The task is to find which of 8 crystals that contain scandium has a band gap of 3.54 eV, within 0.10 eV. We calculate the band gap for one candidate at a time with PBE in VASP 6.6.1. For each candidate, the volume per atom is known from previous calculations:

```
candidate,volume per atom (Å³)
Sc3TaO7 (Cmmm),12.1
ScGa3B4O12 (R32),9.7
Sc2ZnPt (Heusler),18.3
LiScIr4O8 (F-43m),12.2
MgScZr6Si8 (C2),17.8
ScTaAl2O7 (Cmmm),11.0
ScZnAuC2 (P-4m2),15.3
Sc4Al3N7 (C2/m),10.3
```

Earlier results for crystals that contain scandium show that those with a larger volume per atom mostly have a smaller band gap. We use this to guide the choice.

1. Our first candidate, MgScZr6Si8, gives a band gap of 0.00 eV.
2. Since the result is too low, the next candidate should have a smaller volume per atom. We take ScGa3B4O12 (9.7 Å³) and get 3.61 eV.

This is the one we were looking for, found after two runs.